Effective electron mass across a set of crystals that contain selenium

We search 8 crystals that contain selenium for an effective electron mass of 0.36 mₑ, within 0.01 mₑ, calculating one candidate at a time with WC in SIESTA.

Earlier calculations give the band gap for every candidate, as shown in the following table.

| candidate | structure | band gap (eV) |
|---|---|---|
| Mg2ZnCdSe4 | P-42m | 1.639 |
| ZnSe | zinc blende | 1.330 |
| Li2HgSiSe4 | I-42m | 1.361 |
| Sr2CaSe3 | P-3m1 | 2.205 |
| Be2HgTe2Se | I-4m2 | 0.845 |
| Ga3CuP2Se2 | P-4m2 | 0.423 |
| ScGa2InSe6 | R3 | 0.437 |
| MgGa2Se4 | I-4 | 1.786 |

Earlier results for crystals that contain selenium show that those with a larger band gap mostly have a larger effective electron mass. This trend guides the choice of candidates. We start with ZnSe, which gives 0.09 mₑ. Being below the target, this calls for a larger band gap. Sr2CaSe3, at 2.205 eV, gives 0.36 mₑ. The crystal matches the target value 0.36 mₑ within the tolerance, which ends the search.